We look for the share of Ni replaced by Mn that brings the lattice parameter a of Ni (fcc) to 3.5208 Å (tolerance 0.0010 Å), calculating with MACE-MPA-0 in MACE 0.3.16. The choice is limited to 0, 3.7, 6.25 and 12.5 %. Settings in between can't be run.

At 12.5 %, the result is 3.5478 Å. Too high on the first run, at the edge of the range. Only one direction is left to search. With 6.25 %, the result is 3.5343 Å.

That step went the right way but not far enough, so the next run is further on, at 3.7 %. It gives 3.5279 Å. A straight line through the last two runs reaches the target at about 0.9 %. The nearest available setting is 0 %, which gives 3.5213 Å. Good enough. The search is finished.

All runs described above, in the order they were made:

```json
[
  {"share replaced (%)": 12.5, "a (Å)": 3.5478},
  {"share replaced (%)": 6.25, "a (Å)": 3.5343},
  {"share replaced (%)": 3.7, "a (Å)": 3.5279},
  {"share replaced (%)": 0, "a (Å)": 3.5213}
]
```